Using GPAW 26.7.0 with HSE06@PBE, 14 crystals of four elements are screened one at a time for a band gap of 1.844 eV, within 0.200 eV. Structures used here had been relaxed beforehand with PBEsol.

The mean atomic mass of every candidate is already known and is listed below.

\begin{tabular}{lr}
\hline
candidate & mean atomic mass (u) \\
\hline
CaHfO2F2 (R3m) & 48 \\
BaHf2SnO6 (P4/mmm) & 71 \\
CsKZnSe2 (P-4m2) & 79 \\
SrLiGaP2 (I-4m2) & 45 \\
Cd5PbTeSe5 (Cm) & 108 \\
YAl4InN6 (Cm) & 33 \\
K2TaSbO6 (P4/mmm) & 48 \\
Ga4In2As3P3 (Cm) & 69 \\
Ba2SiGeF12 (C2/m) & 38 \\
MgZnHg3Te5 (Cm) & 133 \\
Ba2NbInO6 (P4/mmm) & 58 \\
TaAlN2O (C2/m) & 50 \\
K2AgSbCl6 (Fm-3m) & 52 \\
Al2Ag2SeS3 (C2) & 56 \\
\hline
\end{tabular}

Within crystals of four elements, the mean atomic mass and the band gap have tended to move in opposite directions: those with a higher mean atomic mass mostly have a smaller band gap. This informs the choice. A first calculation for Ba2SiGeF12 returns 8.534 eV. The value is above target. A higher mean atomic mass should help, so MgZnHg3Te5 (mean atomic mass 133 u) was run next and gives 0.887 eV. Since the result falls short, Cd5PbTeSe5 is chosen for its lower mean atomic mass of 108 u. Result: 1.742 eV. The crystal meets the requirement, so no further candidates are checked. Total: three runs.